**Search over the biaxial strain in the (110) plane for a desired volume per atom of Ca2SiO4 (I4/mmm)**

The question here is at which biaxial strain in the (110) plane the volume per atom of Ca2SiO4 (I4/mmm) reaches 10.40 Å³, within 0.02 Å³. We answer it with PBEsol calculations in VASP 6.6.1. Only the settings -1, 0, +1 and +2 % were available for the runs.

At 0 %, the starting point, the result is 10.56 Å³. With the value too high, the choice of the next setting follows from the fact that stretching a crystal usually gives it more volume. Accordingly, -1 % is tried next, and it yields 10.40 Å³. The search is therefore complete after two runs.